At what biaxial strain in the (001) plane is the maximum zone-centre phonon frequency without LO shift of ScNiBi (half-Heusler) equal to 191.16 cm⁻¹, within 0.70 cm⁻¹? We answer with SevenNet-0 runs in SevenNet 0.13.0. The search is restricted to -2.4, -1.6, -0.8 and 0 %, since no other settings can be run.

A first run at -2.4 % yields 196.76 cm⁻¹.

An end setting was used first and its value is too high. Only one side is left to search, and -0.8 % comes next, with 186.64 cm⁻¹.

By a straight line through the last two runs, the target lies at about -1.51 %. Running -1.6 %, the closest available, yields 191.28 cm⁻¹.

This meets the target: at -1.6 % the value is 191.28 cm⁻¹, after three runs.